The question here: at what share of Ir replaced by Ru does the density of Ir (fcc) reach 21.90 g/cm³, within 0.50 g/cm³? We answer it with PBE calculations in VASP 6.6.1. Only the settings 0, 25, 50, 75 and 100 % can actually be computed here.

The first run, at 100 %, gives 12.14 g/cm³. We started at the edge of the range and landed too low. From here the search can only go one way, so we try 75 %. This gives 14.73 g/cm³. The last two runs, joined by a straight line, point to roughly 6 %. We take 0 %, the nearest option, which gives 21.99 g/cm³. This is within the tolerance, and no further runs are needed.

The following table gathers the runs discussed above and keeps the order in which they were run.

```
share replaced (%)  density (g/cm³)
100                           12.14
75                            14.73
0                             21.99
```